The task was to identify which of 13 crystals of space group P4/mmm has a formation energy of -0.4226 eV/atom within 0.0400 eV/atom. The formation energy was computed successively for individual candidates with rVV10 in VASP.

The following table gives the volume per atom of the candidates, taken from earlier calculations.

| candidate | volume per atom (Å³) |
|---|---|
| Mg3BN3 | 10.91 |
| ScAuO2 | 14.81 |
| GeSnS2 | 23.40 |
| GeSnTe2 | 31.38 |
| InAuO2 | 15.51 |
| CdSnSe2 | 26.34 |
| Al4CoNi3 | 12.11 |
| Al4Ni3Ag | 13.33 |
| Hg2SeS | 23.83 |
| Al4Ni3Pt | 12.94 |
| GePbSe2 | 27.59 |
| AlAuO2 | 13.21 |
| Al4Ni3Pd | 12.87 |

The choice of candidates was guided by earlier results for crystals of space group P4/mmm, in which a larger volume per atom mostly goes with a higher formation energy.

We began with Al4Ni3Pt, for which the formation energy is -0.7062 eV/atom. Since the result is too low, InAuO2, whose volume per atom is larger at 15.51 Å³, was calculated next, giving -0.4012 eV/atom. With the tolerance met, this crystal is identified as the one sought.